Screening crystals of space group Cm for a prescribed effective electron mass

Which of the 12 crystals of space group Cm has an effective electron mass of 1.88 mₑ? A result within 0.02 mₑ is accepted, and the effective electron mass is obtained for each candidate separately from r2SCAN calculations in GPAW.

For each candidate, the minimum direct gap has been calculated previously. These values are collected in the table.

```
candidate	minimum direct gap (eV)
Al2In3As3P2	1.34
Mg4Te3S	2.48
Zr2Si2SO7	3.60
AlGaIn4As6	0.46
ScAlIn2N4	1.83
AlGa2Sb3	0.66
Mg2SiSnO6	3.10
Cd7Te5SeS	0.92
ZrSnPb2Se6	1.20
NaLiY2Te4	1.39
MgPb4Se2S3	1.33
AlGa2In3As6	0.48
```

The selection is guided by earlier results for crystals of space group Cm, in which a larger minimum direct gap mostly accompanies a larger effective electron mass. The search is begun with Mg2SiSnO6, for which 0.45 mₑ is obtained. This is too low, so a crystal with a larger minimum direct gap is taken next: Zr2Si2SO7, whose minimum direct gap is 3.60 eV. It gives 1.88 mₑ. Since the target of 1.88 mₑ is met within the tolerance, this crystal is taken as the answer.